A crystal with a formation energy of -1.119 eV/atom, within 0.050 eV/atom, was sought among 16 crystals that contain ruthenium. The formation energy was calculated for one candidate after another with PBEsol in Quantum ESPRESSO.

The mean atomic mass is already known for every candidate and is listed below:

```
candidate           mean atomic mass (u)
Ga2RhRu (Heusler)                   85.9
CoNiRu2Si8 (R3m)                    45.4
RuWN (P4/nmm)                       99.6
Al3NiRu2 (P-3m1)                    57.0
CoRhRu (I4mm)                       87.6
Cu3Ru (P4/mmm)                      72.9
Mn2CoRuGe2 (P-6m2)                  69.2
Nb3RuO8 (R-3)                       42.3
ZrRu2 (P6_3/mmc)                    97.8
IrRu3O8 (P2/m)                      52.0
RuSi (NiAs type)                    64.6
HfTiNbRuN4 (P2/m)                   59.5
RuGe (NiAs type)                    86.8
VRuN2 (P-6)                         45.0
RuPbO3 (Cmcm)                       71.3
TiIr4RuW2 (Pmm2)                   160.7
```

Among crystals that contain ruthenium, earlier results indicate that the formation energy is mostly higher where the mean atomic mass is higher. This served as a guide in the search.

First, RuSi was calculated, with a result of -0.427 eV/atom. The result exceeded the target, and Nb3RuO8, whose mean atomic mass was 42.3 u, was chosen for its lower mean atomic mass. It gave -2.157 eV/atom. The last two results, joined by a straight line, reach the target at a mean atomic mass of about 55.7 u. The candidate nearest to this, Al3NiRu2 (57.0 u), gave -0.694 eV/atom. A linear estimate from the last two results places the target at a mean atomic mass of about 52.7 u. The nearest remaining candidate is IrRu3O8, at 52.0 u, which gave -1.072 eV/atom. The tolerance is met, so this is the crystal that was being looked for.